# Matching a target density among crystals that contain platinum

Which of 14 crystals that contain platinum has a density of 8.04 g/cm³, within 0.50 g/cm³? The density is calculated with r2SCAN in VASP 6.6.1, one candidate at a time.

For every candidate the mean atomic mass is known in advance. It is given in the table below.

```
candidate           mean atomic mass (u)
LiY2Pt (Heusler)                      95
NiPt3Si4 (Pm)                         95
AuPt3 (Cu3Au type)                   196
PtRu2W (Amm2)                        145
TiPt8 (I4/mmm)                       179
Pd5Pt3W4 (C2)                        154
PdPt3S4 (Fmmm)                       102
InCuPt2 (P4/mmm)                     142
Ti2PtMoSi4 (Pm)                       62
V6PdPt (P4/mmm)                       76
Co2Pt2Si3Ge (Pm)                      83
Hf2NiPtGe2 (P-4m2)                   126
PtBiSb (R3)                          175
Pt3SnTe8 (P2/m)                      144
```

To choose among the candidates, we use what earlier results show for crystals that contain platinum: a higher mean atomic mass mostly comes with a higher density.

We start with PtRu2W. Its density comes out as 16.52 g/cm³.

Above the target. Next is Ti2PtMoSi4, with a mean atomic mass of 62 u, which is lower. The calculation gives 7.10 g/cm³.

The linear estimate from the last two results is a mean atomic mass of about 70 u. The closest remaining candidate is V6PdPt (76 u). It gives 9.20 g/cm³.

Summary after three runs: the wanted crystal should have a mean atomic mass somewhere between 62 u and 76 u, going by the results and the rule behind the search. The untried candidates all lie outside this range, so the search ends here. The closest value obtained was 7.10 g/cm³, for Ti2PtMoSi4.